Using PBE in VASP 6.6.1, we searched for the shear strain between [100] and [010] at which GaAlSb2 (Pmc2_1) has a band gap of 0.24 eV, within 0.01 eV. Only 0, +1.8, +3.6 and +5.4 % are available as settings for the runs.

The first run, at 0 %, gives 0.35 eV. An extreme setting was tried first. It gave a value that was too high, which left settings on one side only. The second run, with +1.8 %, gave 0.30 eV. A straight line through the last two runs points to about +4.0 %. The run at +3.6 %, the nearest setting, gives 0.24 eV. The search stops here, since the result matches 0.24 eV within the tolerance.